**Screening crystals of space group R3m by band gap**

The task: find, among 10 crystals of space group R3m, a crystal whose band gap is 1.0 eV, within 0.1 eV. Each candidate gets its own HSE06 calculation in the unnamed plane-wave code. All structures here are relaxed beforehand with PBEsol.

We already know the mean atomic mass of every candidate, as the table shows.

| candidate | mean atomic mass (u) |
|---|---|
| Al2BiSb | 96.2 |
| Cs2TiBr3Cl3 | 73.3 |
| Al2Ga3P5 | 41.8 |
| ZnTe | 96.5 |
| GaCuTe2 | 97.1 |
| ScIn3N4 | 55.7 |
| Ga2BiSb | 117.5 |
| In2BiSb | 140.1 |
| ZnS | 48.7 |
| Mg2Zn5Te6S | 83.8 |

The choice follows a trend seen in earlier results for crystals of space group R3m. Those with a higher mean atomic mass mostly have a smaller band gap. We start with In2BiSb, whose band gap comes out at 0.0 eV. Since the value lies below the target, we move to a lower mean atomic mass and take Ga2BiSb, at 117.5 u. It yields 0.0 eV. That is too low, so we turn to a crystal with a lower mean atomic mass: Al2BiSb, with 96.2 u. It gives 1.1 eV. With 1.1 eV, Al2BiSb lies within the tolerance, and we stop.